## Finding the pressure that gives Ba2ZrTiO6 (P4/mmm) a target lattice parameter a

We want the pressure at which Ba2ZrTiO6 (P4/mmm) has a lattice parameter a of 4.1343 Å, give or take 0.0030 Å. The runs below use rev-vdW-DF2 in CP2K 2026.2. For this one, runs can be done at 0, 2, 4, 6 and 8 GPa and nowhere in between.

Starting at 8 GPa, the run gives 4.0822 Å. The value so far is too low. Since pressure usually shortens the lattice parameters, the next setting to try is 6 GPa, and that gives 4.0967 Å. Drawing a straight line through the last two points puts the target near 0.8 GPa. The closest setting I can use is 0 GPa, and it gives 4.1446 Å. From the last two results, a straight line hits the target at roughly 1.3 GPa. The nearest setting, 2 GPa, gives 4.1278 Å. Between 0 GPa and 2 GPa the result passes through 4.1343 Å, yet both land outside the tolerance. There is no setting in between to try. Of the two, 2 GPa comes closer, giving 4.1278 Å. Interpolating linearly, the target would be reached at roughly 1.2 GPa.